A wanted band gap among crystals that contain gallium

The search covers 9 crystals that contain gallium. Goal: a band gap of 0.9 eV, within 0.1 eV. Each candidate is run separately with r2SCAN+D3(BJ) in the unnamed code. These calculations used structures already relaxed with PBE. Known in advance, the mean atomic mass of each candidate is listed below:

```
candidate	structure	mean atomic mass (u)
GaIn2N3	Cm	56.90
AlGaIn2N4	P3m1	47.80
Ga4SbAs2P	Cm	72.68
Ga3InN4	Cm	47.50
Ga4SbAsP2	R3m	67.19
ScAlGa2N4	Pm	33.43
AlGa2In3As3P3	P31m	69.05
Ga3InBi4	Cm	144.99
GaInSbP	P3m1	84.32
```

The choice rests on earlier results for crystals that contain gallium. There, the band gap is mostly smaller where the mean atomic mass is higher.

First up: Ga3InN4. Result: 1.2 eV.

Too high. A crystal with a higher mean atomic mass comes next: GaIn2N3, at 56.90 u. It gives 0.4 eV.

A straight line through the last two results puts the target at a mean atomic mass of about 51.02 u. Closest among those left is AlGaIn2N4 (47.80 u), which gives 0.9 eV.

This is the crystal that was looked for.